**Finding the share of Fe replaced by Co that gives TiVMnFe (P4mm) the wanted mean nearest-neighbour distance**

Using SevenNet-0 in SevenNet, we search for the share of Fe replaced by Co that gives TiVMnFe (P4mm) a mean nearest-neighbour distance of 2.452 Å, within 0.002 Å. The settings available for the runs were 0, 25, 50, 75 and 100 %, and no others.

The search begins at 50 %, with a result of 2.474 Å. Since the value is too high and one run leaves the direction open, we add a run at 100 %, giving 2.442 Å.

Drawing a straight line through the last two results, we expect the target at about 84 %. The nearest setting we can use is 75 %. It gives 2.452 Å. That is close enough to the target of 2.452 Å, and the search stops after three runs.